Tuning the mean nearest-neighbour distance of ZrB2 (P6/mmm) by pressure

I need the pressure at which ZrB2 (P6/mmm) has a mean nearest-neighbour distance of 2.032 Å, with a tolerance of 0.002 Å. To find it I ran PET-MAD-S 1.6 calculations in UPET at several settings. The settings open to me are 0, 2.5, 5 and 10 GPa. Nothing in between can be run.

The first run, at 0 GPa, gives 2.066 Å. It is known that pressure usually brings the atoms closer together. The value I have is too high, so I stepped to 2.5 GPa on the appropriate side and obtained 2.057 Å.

A straight line through the last two runs reaches the target at about 9.4 GPa. The nearest available setting is 10 GPa, which gives 2.032 Å. That is within tolerance, so I stopped there.